Among 15 crystals of space group P-3m1, I looked for one with a volume per atom of 11.49 Å³, within 0.70 Å³, calculating the volume per atom with LDA in CP2K for one candidate at a time. Below is the mean atomic mass of every candidate, which did not need to be calculated:

| candidate | mean atomic mass (u) |
|---|---|
| CaMg2As2 | 47.71 |
| GaAg3 | 98.33 |
| FeTe2 | 103.68 |
| Ge2Bi2Te5 | 133.47 |
| CaMg2Bi2 | 101.33 |
| Co2NiGe6 | 68.04 |
| Al2CdSnO6 | 38.11 |
| Ag3Sb | 111.34 |
| CaMg2Sb2 | 66.44 |
| Si2Sn | 58.29 |
| MgPb2Se3 | 112.60 |
| Zr2CN | 52.12 |
| Ti3SnSe8 | 74.51 |
| AlGa2P3 | 43.23 |
| MgH2O2 | 11.66 |

For crystals of space group P-3m1, earlier results indicate that the volume per atom is mostly larger where the mean atomic mass is higher. The choice of candidates followed this.

For MgH2O2, the first candidate, the result was 7.55 Å³. This value is too low. A higher mean atomic mass was called for, so I chose Al2CdSnO6, at 38.11 u, which gave 11.06 Å³. The search can stop here, as this crystal matches the target value, 11.49 Å³.